### Selection among crystals that contain aluminium by formation energy

Among 11 crystals that contain aluminium, we seek a crystal whose formation energy equals -0.48 eV/atom to within 0.05 eV/atom. Candidates are calculated one after the other with PET-MAD-S 1.6, using UPET 0.3.1.

The volume per atom of each candidate is known from earlier calculations and is listed in the following table.

```
candidate   structure  volume per atom (Å³)
AlGa5Sb5P          Cm                  27.4
CaLiAlF6         P312                  11.6
Al3Cu2Ir         Cmmm                  13.1
AlGa2InP4         R3m                  21.6
Sc2AlGaN4        Imm2                  10.2
Al4GaSb5         Imm2                  29.4
Y2AlIn3N6          Cm                  12.8
AlAuS2          I-42d                  20.9
Al2Ga2InP5       Imm2                  21.4
AlAg          WC type                  16.5
Zr4AlSiN2       P-6m2                  16.0
```

In earlier results for crystals that contain aluminium, the volume per atom and the formation energy mostly rise together, a larger volume per atom corresponding to a higher formation energy. This trend directs the search.

Starting with Sc2AlGaN4, one obtains -1.43 eV/atom. This is too low, so a crystal with a larger volume per atom is taken next: Zr4AlSiN2, with a volume per atom of 16.0 Å³. It gives -1.24 eV/atom. The result falls short of the target. The next candidate is therefore Al2Ga2InP5, whose volume per atom is larger at 21.4 Å³. Its result is -0.56 eV/atom. A linear estimate from the last two results puts the target near a volume per atom of 22.0 Å³. The closest remaining candidate is AlGa2InP4, with 21.6 Å³, which yields -0.51 eV/atom. Since this crystal matches the target of -0.48 eV/atom, the search concludes with it.